Tuning the density of states near the Fermi level of Ti2O (CdI2 type) by thickness of a film with (10-10) faces

At which thickness of a film with (10-10) faces does the density of states near the Fermi level of Ti2O (CdI2 type) come to 1.24 states/eV per atom? The answer is found by calculations with PBE in Quantum ESPRESSO 7.5. A deviation of up to 0.03 states/eV per atom is accepted. Only the settings 7.7, 10.3, 12.9 and 15.5 Å are available for runs.

At 7.7 Å, the first run gives 1.47 states/eV per atom.

With 12.9 Å, the second run gives 1.05 states/eV per atom. It is chosen because the first run, made at the end of the range, gave a value that is too high. Only one side of the range was left to search.

The results at 7.7 Å and 12.9 Å bracket the target. The next run therefore uses 10.3 Å, which lies between them. It gives 1.24 states/eV per atom.

This value lies within the tolerance. The search is complete after three runs.

The table below lists all runs described above, in the order in which they were made.

```
thickness (Å)  DOS within 0.2 eV of the Fermi level (states/eV per atom)
7.7                                                                 1.47
12.9                                                                1.05
10.3                                                                1.24
```